We look for the pressure at which WMo3Te5S3 (Pm) has a band gap of 0.49 eV. A difference of 0.01 eV is allowed. The runs use LDA in GPAW. The crystal structures were relaxed beforehand with rev-vdW-DF2. The choice is limited to 0, 1, 2, 3 and 4 GPa. A run at a setting in between is not possible.

We begin with 0 GPa and obtain 0.69 eV. We started at an extreme setting. The value there is too high. This leaves settings on one side only. Next comes 2 GPa, with a result of 0.54 eV.

Fit a straight line to the last two points. It predicts the target at about 2.7 GPa. So we try 3 GPa, which gives 0.49 eV. That is close enough. 3 GPa gives 0.49 eV, which matches the target of 0.49 eV.